**Search over pressure for a target effective hole mass in HgI (I4/mmm)**

Using rev-vdW-DF2 in Quantum ESPRESSO, we searched for the pressure that brings the effective hole mass of HgI (I4/mmm) to 0.388 mₑ, with a tolerance of 0.010 mₑ. The set of settings we were able to run comprises 0, 1, 2 and 3 GPa and nothing else.

A first run at 0 GPa yielded 0.546 mₑ. After the first run, made at an extreme of the range, came out too high, the direction of the search was fixed, and the following run at 1 GPa produced 0.439 mₑ. The last step went in the right direction but not far enough, so we continued further to 2 GPa, which gave 0.382 mₑ. That is close enough to the target of 0.388 mₑ, and no further runs were needed.